Which of these 9 crystals of space group Cm has a band gap of 2.67 eV, within 0.07 eV? I calculated the band gap one candidate at a time with rVV10 in Quantum ESPRESSO 7.5. All structures come from an earlier relaxation with PBEsol.

Here is the known mean atomic mass for every candidate:

\begin{tabular}{lr}
\hline
candidate & mean atomic mass (u) \\
\hline
Mg3Zn6Cd3Se8S4 & 65 \\
TaMoCN & 76 \\
HfSiGeN4 & 48 \\
Li2HgSiTeSe3 & 76 \\
TaWCN & 98 \\
AlGa3O6 & 33 \\
AlGa2As3 & 65 \\
TaNbCN & 75 \\
AlGa2SbAs2 & 73 \\
\hline
\end{tabular}

The choice leans on earlier results for crystals of space group Cm, where a higher mean atomic mass has mostly meant a smaller band gap.

First candidate: AlGa2SbAs2. Its band gap comes out at 0.16 eV.

Too low. Going to a lower mean atomic mass, I picked AlGa3O6 (33 u), which gives 2.66 eV.

This result fits, so this crystal is the answer and the search ends.